Tuning the transverse strain of NbCo4W (F-43m) by varying the strain along [001] under uniaxial stress

At which strain along [001] under uniaxial stress does the transverse strain of NbCo4W (F-43m) reach 0.51 %, within 0.10 %? Answered by MACE-MPA-0 calculations in MACE. The settings are limited to -3, -1.5, +1.5 and +3 %.

The first setting, +1.5 %, gives −0.51 %.

The result so far is too low, and a crystal that is stretched in one direction usually shrinks across it. −1.5 % is therefore next and gives 0.54 %. This is within tolerance, and the search ends after two runs.